We determine at what pressure the density of InN (wurtzite) comes to 7.017 g/cm³ within a tolerance of 0.010 g/cm³. The calculations are carried out with PBEsol in Quantum ESPRESSO. The setup permits computations at 0, 1.5, 3 and 4.5 GPa, and no further settings are included in the series.

The search opens with a run at 0 GPa, which gives 6.947 g/cm³.

As the current result is too low and pressure raises the density, the search continues on the side this indicates, with 1.5 GPa. That run gives 7.022 g/cm³.

The target of 7.017 g/cm³ is thus met within the tolerance, which concludes the search.

An interpolation between the calculated points indicates that the value would equal 7.017 g/cm³ at roughly 1.40 GPa.